At which biaxial strain in the (001) plane does AlCu2BS4 (I-4) have a band gap of 1.873 eV? Tolerance 0.009 eV. Runs use PBEsol in the unnamed code. Settings are limited to -0.8, 0, +0.8 and +1.6 %. Other values cannot be run.

At 0 % the value is 1.802 eV.

Too low. Probe at +0.8 % to find the direction. It gives 1.739 eV.

By a straight line through the last two points, the target lies at about −0.90 %. The run at −0.8 %, the closest setting available, gives 1.871 eV.

That is within the tolerance. We stop here.